# Searching crystals that contain zinc for a target elastic constant C33

Which of 10 crystals that contain zinc has an elastic constant C33 of 169 GPa, within 7 GPa? We calculate the elastic constant C33 one candidate at a time with MACE-MPA-0 in MACE.

For each candidate, we already know the mean nearest-neighbour distance from previous calculations. The table collects these values.

```
candidate	mean nearest-neighbour distance (Å)
ZnAlAsSe (R3m)	2.454
Zn5CdSeS5 (P3m1)	2.383
CaZnPt3O8 (R3m)	2.073
Zn2Al7 (P-31m)	2.830
Mg5ZnO6 (P4/mmm)	2.124
Ca2ZnCl2O2 (I4/mmm)	2.350
Sc2ZnSnO6 (P-6m2)	2.040
ZnS (R3m)	2.359
ScZn2PN4 (I-4)	1.821
Zn2SbBr (R-3m)	2.810
```

We choose candidates using a trend from earlier results for crystals that contain zinc: where the mean nearest-neighbour distance is larger, the elastic constant C33 is mostly lower. We start with CaZnPt3O8, which gives 157 GPa. This is too low, so we move to a crystal with a smaller mean nearest-neighbour distance: Sc2ZnSnO6, with 2.040 Å. It gives 165 GPa. This crystal meets the target of 169 GPa, so the search ends after two runs.